Searching crystals of space group I4_1/amd for a wanted value of formation energy

The target was a formation energy of -0.9322 eV/atom, with a tolerance of 0.0600 eV/atom, and the candidates were 9 crystals of space group I4_1/amd. Each run used PET-OMAD-S in UPET and covered a single candidate. The volume per atom of each candidate was already known from earlier calculations and is listed below.

| candidate | volume per atom (Å³) |
|---|---|
| HfNbC2 | 11.56 |
| W2N | 11.95 |
| MgHfN2 | 11.01 |
| As2Se | 20.89 |
| Bi2Se | 31.23 |
| CaHfN2 | 12.60 |
| HfTiC2 | 11.15 |
| TiTaC2 | 10.43 |
| Al2Cu | 14.68 |

For crystals of space group I4_1/amd, earlier results indicated that a larger volume per atom mostly went with a higher formation energy. We used this to choose among the candidates. Starting with MgHfN2, we found a formation energy of -1.6127 eV/atom. The last value fell short of the target, so As2Se, with its larger volume per atom of 20.89 Å³, was calculated next, giving 0.0294 eV/atom. The linear estimate from the last two runs was a volume per atom of about 15.10 Å³. Among the crystals left, Al2Cu, at 14.68 Å³, was nearest, and its calculation gave -0.1013 eV/atom. Being too high, the result led to the choice of HfTiC2, a crystal with a smaller volume per atom of 11.15 Å³, which yielded -0.9170 eV/atom. This crystal met the target within the tolerance, and the search ended after four runs.